The question here is at which strain along [110] under uniaxial stress the volume per atom of MgCu4Sn (F-43m) reaches 14.105 Å³, within 0.010 Å³. We answer it with r2SCAN calculations in VASP 6.6.1. The settings we can run are -2, -1, 0, +1 and +2 %, and those are the only ones available to us.

The first run is at 0 %, and it gives 14.242 Å³.

The value so far is too high. We know that stretching a crystal usually gives it more volume, so the next setting should be on the side this points to. That is -2 %, and it gives 14.106 Å³.

That is within the tolerance of the target, so the search ends here.